At which thickness of a film with (110) faces does the density of states near the Fermi level of HfRu (CsCl type) come to 0.54 states/eV per atom, within 0.01 states/eV per atom? Calculations with PBEsol in Quantum ESPRESSO are used to answer this. Runs can be performed at 6.8, 9.1, 11.4 and 13.6 Å, and at no other setting.

At 6.8 Å, the first run yields 0.64 states/eV per atom. The first run used the extreme setting at one end of the available range, and its value was already too high. Only settings on one side of it could therefore bring the value down, and the next run used 9.1 Å, which gave 0.61 states/eV per atom. Moving further in the same direction, the next run at 11.4 Å gives 0.59 states/eV per atom, since the last step was not sufficient. The last step went in the right direction but not far enough. The next run, further on at 13.6 Å, gives 0.54 states/eV per atom. The result agrees with the target of 0.54 states/eV per atom within the tolerance, so no further runs were made.